We seek the strain along [1-100] under uniaxial stress at which ZrTiCN (R3m) attains a volume per atom of 11.13 Å³ to within 0.01 Å³, determining it through r2SCAN calculations in VASP. Calculations are available only at -2.4, -1.6, -0.8 and 0 %, so the answer has to be drawn from these settings.

The first run, at 0 %, gives 11.24 Å³.

The result so far was too high, and since stretching a crystal usually gives it more volume, the next run used -1.6 %, which gave 11.13 Å³.

This lies within the tolerance, and the search ended there.